Search for the strain along [100] under uniaxial stress that gives BaTiO3 (P4mm) a target volume per atom

At which strain along [100] under uniaxial stress does BaTiO3 (P4mm) have a volume per atom of 13.01 Å³? A deviation of up to 0.01 Å³ is accepted. The search uses r2SCAN calculations run in the unnamed code. Calculations can be performed at -2, -1, 0, +1 and +2 % and at no other setting.

The search starts at +2 %. The result is 13.05 Å³. Status: the value is too high. Known relation: stretching a crystal usually gives it more volume. Next setting: 0 %. Result: 12.97 Å³.

By a straight line through the last two points, the target lies near +1.0 %. +1 % is the nearest setting available. It yields 13.01 Å³. This lies within the tolerance. The search ends after three runs.